# The minimum direct gap of crystals that contain sulfur: a search for a set value

The task is to find a crystal with a minimum direct gap of 1.679 eV, within 0.040 eV. There are 8 crystals that contain sulfur to choose from. We calculate them one by one with SCAN in VASP 6.6.1. Before these calculations, all structures had been relaxed with r2SCAN+D3(BJ).

The known values of the mean atomic mass are these:

| candidate | structure | mean atomic mass (u) |
|---|---|---|
| GeS2 | Ibam | 45.58 |
| W2MoS6 | Cm | 72.89 |
| W2Se3S | C2/m | 106.11 |
| InS | P6_3/mmc | 73.44 |
| In2SeS | Pm | 85.17 |
| ZrHf2TiSe6S2 | Cm | 86.17 |
| H3C3S | P2_1/c | 10.16 |
| InS | C2/m | 73.44 |

Earlier results hold a useful hint for crystals that contain sulfur. Those with a higher mean atomic mass tend to have a smaller minimum direct gap. So the mean atomic mass guides the search. The search begins with W2Se3S, which gives 1.509 eV. This is too low. So we pick a crystal with a lower mean atomic mass: ZrHf2TiSe6S2, with 86.17 u. It gives 0.245 eV. The result for ZrHf2TiSe6S2 moved away from the target, against the rule of thumb. So the mean atomic mass is not all that counts. We continue the search. Since the result is too low, H3C3S follows, its mean atomic mass being lower at 10.16 u. It gives 1.686 eV. The result is close enough to 1.679 eV, and the search stops here.